A target defect formation energy among point defects in crystals that contain zirconium

This search goes through 10 point defects in crystals that contain zirconium to find one with a defect formation energy of 1.486 eV, within 0.300 eV. Candidates are calculated one by one with PBE, using Quantum ESPRESSO.

The table below lists the maximum shift of a host atom for each candidate. These values come from earlier calculations.

```
candidate  crystal structure                                                                 defect  max. shift of a host atom (Å)
ZrHf2TiN4               Pmm2                              N vacancy (site 1 of 4), cell of 31 atoms                          0.055
BaZrO3                  Cmmm  Zr vacancy, +0.8% biaxial strain in the (110) plane, cell of 29 atoms                          0.280
ZrHfCN                   R3m                                      C-on-N antisite, cell of 28 atoms                          0.014
Zr4Hf3Sn                Pmm2                      Zr-on-Hf antisite (site 3 of 3), cell of 32 atoms                          0.014
ZrHf2CN2              I4/mmm                                            C vacancy, cell of 29 atoms                          0.112
Zr2HfSiO8               Cmm2                              O vacancy (site 2 of 4), cell of 23 atoms                          0.200
ZrAl3                 I4/mmm                                    Al-on-Zr antisite, cell of 36 atoms                          0.036
ZrTaC2                P4/mmm                                    Ta-on-Zr antisite, cell of 32 atoms                          0.048
ZrHf3N4               I4/mmm                    N vacancy (next to 4 Hf and 2 Zr), cell of 31 atoms                          0.042
Zr3TaC4                 R-3m                             Zr vacancy (site 1 of 2), cell of 31 atoms                          0.084
```

The choice is guided by earlier results for point defects in crystals that contain zirconium. In these, the crystals with a larger maximum shift of a host atom mostly also have a higher defect formation energy.

Starting with the N vacancy in ZrHf3N4, we obtain 3.049 eV. To lower the result, we choose a smaller maximum shift of a host atom. The candidate the C-on-N antisite in ZrHfCN (0.014 Å) gives 1.623 eV. The value is within the tolerance. This crystal is therefore the one sought, and the search ends after two runs.